Exercise: which of 12 crystals that contain sulfur has a density of 6.3 g/cm³, within 0.2 g/cm³? The density is calculated with PBE+D3(BJ) in VASP 6.6.1, one candidate at a time.

Known beforehand is the mean atomic mass of every candidate:

```
candidate           mean atomic mass (u)
ReSnTeS3 (P3m1)                       88
BiSbTe2S (Cm)                        124
HfWSe3S (P3m1)                       105
TaRe3Te2S6 (P-6m2)                    99
Re2W2SeS7 (P3m1)                      87
Cd3SeS2 (P-3m1)                       80
NbW3S8 (Pmm2)                         75
PtSnSe2S2 (Pm)                        89
Zn2In2S5 (P6_3mc)                     58
NbWS4 (Pm)                            67
Nb3SnS8 (R3m)                         54
ReWSeS3 (Cm)                          91
```

Earlier results for crystals that contain sulfur show that a higher mean atomic mass mostly goes with a higher density. This guides the choice.

Candidate 1 is PtSnSe2S2, which gives 7.0 g/cm³. To bring the value down, we choose a lower mean atomic mass. Cd3SeS2 has 80 u and gives 6.4 g/cm³. The search ends here: this crystal is the one sought, after two runs.